Calculations with the unnamed plane-wave code at the PBE level were carried out candidate by candidate to find which of 9 crystals of space group P-3m1 has a volume per atom of 33.457 Å³ within 0.500 Å³.

The previously known mean atomic masses of the candidates are collected in the following table.

```
candidate    mean atomic mass (u)
Mn3CdTe4                    98.45
In3Ag5                     110.48
Rb2LiAu3                   128.13
Ni6Cu2PdSn3                 78.48
NiPtTe2                    127.24
Li2GaInO4                   32.80
Mn2CoO3                     36.13
CoNiAs2                     66.87
Ti3Al2W3C4                  66.43
```

Since earlier results for crystals of space group P-3m1 show that a higher mean atomic mass mostly goes with a larger volume per atom, the candidates are chosen with this in mind. Calculated first, Mn2CoO3 has a volume per atom of 10.428 Å³. The value lies below the target, and the next candidate, Rb2LiAu3, has a higher mean atomic mass of 128.13 u. It yields 33.784 Å³. Since this lies within the tolerance, this crystal is the one that was looked for, and two runs were needed in all.